Selection of a crystal with a target volume per atom from crystals of space group P6/mmm that contain phosphorus

A volume per atom of 19.8 Å³, within 0.2 Å³, was sought among 9 crystals of space group P6/mmm that contain phosphorus by calculating one candidate at a time with PET-OMat-S in UPET. Known values of mean atomic mass for the candidates are given in the table.

```
candidate  mean atomic mass (u)
ScCo3P2                   47.28
HfCo3P2                   69.54
Li3P                      12.95
MoP2                      52.63
ZrCo3P2                   55.00
CrP2                      37.98
VP2                       37.63
YP2                       50.28
LuCo3P2                   68.95
```

Earlier results for crystals of space group P6/mmm that contain phosphorus show that those with a higher mean atomic mass mostly have a smaller volume per atom. This relation was used to guide the choice of candidates.

The first candidate is YP2, whose volume per atom was calculated as 18.6 Å³. Too low a result led to the choice of a crystal with a lower mean atomic mass, namely ScCo3P2 (47.28 u), which yielded 12.5 Å³. Against the rule of thumb, ScCo3P2 led away from the target. The mean atomic mass is thus not the sole factor, and further candidates were considered. A crystal with a lower mean atomic mass was needed after this low value, and VP2, at 37.63 u, was calculated, giving 13.0 Å³. As the value fell short of the target, Li3P, whose mean atomic mass is lower at 12.95 u, was calculated next and gave 19.7 Å³. The result matches the target of 19.8 Å³, and the search among the crystals was ended.